# Screening crystals that contain zirconium for a given minimum direct gap

This section searches 11 crystals that contain zirconium for a crystal with a minimum direct gap of 1.067 eV, allowing a deviation of 0.200 eV. Calculations with HSEsol in VASP are carried out for one candidate after another. All structures had first been relaxed using PBEsol, and these calculations start from the relaxed geometries. The table lists each candidate together with its mean atomic mass, which is already known.

| candidate | structure | mean atomic mass (u) |
|---|---|---|
| Zr2HfGeS8 | C222 | 58 |
| BaSrZr2O6 | Pmm2 | 50 |
| BaSrZr2O6 | Amm2 | 50 |
| SrZr2PbO6 | Amm2 | 57 |
| ZrSi5Ge6 | P3m1 | 56 |
| BaZrB2O6 | R-3 | 35 |
| BaZrO3 | cubic perovskite | 55 |
| Sr2ZrTiO6 | Pmm2 | 41 |
| Zr3GeO8 | Cm | 40 |
| Ba4ZrO6 | R-3c | 67 |
| ZrHf2TiO8 | I-42m | 52 |

Earlier results for crystals that contain zirconium show that those with a higher mean atomic mass mostly have a smaller minimum direct gap. This guides the choice of candidates.

The first candidate is Zr3GeO8, whose minimum direct gap comes out as 5.616 eV. Because the last result is too high, the search moves to a crystal with a higher mean atomic mass, namely Zr2HfGeS8 (58 u). The result is 1.225 eV. That result is within the tolerance, so this is the crystal that was sought.